Screening of crystals that contain zinc for a chosen elastic constant C11

Using UPET 0.3.1 with PET-OMat-S+D3(BJ), elastic constant C11 is calculated candidate by candidate to find which of 10 crystals that contain zinc reaches 287.4 GPa within 5.0 GPa.

Previously calculated values of the mean nearest-neighbour distance for all candidates are collected in the table that follows.

```
candidate	structure	mean nearest-neighbour distance (Å)
ZnPbI4	P3m1	3.044
MgZnCd2Te4	P3m1	2.740
Zn3CdO4	P-4m2	2.020
Zn3CdSeS3	R3m	2.381
LiZnP	half-Heusler	2.442
ZnHg2SeS2	P3m1	2.482
LiZnN	half-Heusler	2.101
Zn4TeSe3	P-43m	2.485
MgZn4Se4S	R3m	2.426
ZnBe3Te2S2	R3m	2.255
```

For crystals that contain zinc, earlier results show that a larger mean nearest-neighbour distance mostly goes with a lower elastic constant C11. This trend guides the choice of the next candidate.

The calculation for LiZnP comes first and returns 146.7 GPa.

Since the value is too low, LiZnN is tried next, having a smaller mean nearest-neighbour distance of 2.101 Å. It yields 286.1 GPa.

Since this agrees with the target of 287.4 GPa, the search ends with this crystal.